To establish the share of Ge replaced by Si that gives ZnGeCS (P3m1) a volume per atom of 13.81 Å³, within 0.06 Å³, a series of PBEsol calculations is run in VASP. Calculations are available only at 0, 33.3, 66.7 and 100 %.

At 66.7 %, the starting point, the calculation gives 14.20 Å³. The value is too high, and one run alone does not indicate the direction of change. A second run at 33.3 % is therefore made, giving 14.57 Å³. The last step moved the value away from the target. The next run is therefore made on the other side, at 100 %, and gives 13.83 Å³. The value is thus close enough to the target of 13.81 Å³, and the search concludes.